Sought: the share of Ga replaced by In at which the lattice parameter b of AlGa3As2P2 (Pm) reaches 4.204 Å, within 0.010 Å. This is answered by calculations with PBE in VASP 6.6.1. Runs can be performed at the following settings only: 0, 33.3, 66.7 and 100 %.

The search begins at 0 %, which gives 3.965 Å. An extreme setting was used first and produced a result below the target. Only one side of the range is left to search. 66.7 % gave 4.110 Å.

Progress was made in the right direction, but more is needed. A run at 100 % gives 4.204 Å. The target of 4.204 Å is met within the tolerance. The search is complete after three runs.